# Target transverse speed of sound for PtAs2 (Pa-3): a search over the share of Pt replaced by Pd

At which share of Pt replaced by Pd does the transverse speed of sound of PtAs2 (Pa-3) come to 2.862 km/s, within 0.010 km/s? I answered this with calculations using PBEsol in VASP. Only 0, 25, 50, 75 and 100 % can be used as settings.

Starting at 75 %, I obtain 2.793 km/s. The first result lies below the target. To find out which way to go, I made a second run at 100 % and obtained 2.699 km/s. Drawing a straight line through the two most recent results puts the target at roughly 57 %. The nearest setting I can use is 50 %. It gives 2.856 km/s. This falls within the tolerance, which ends the search after three runs.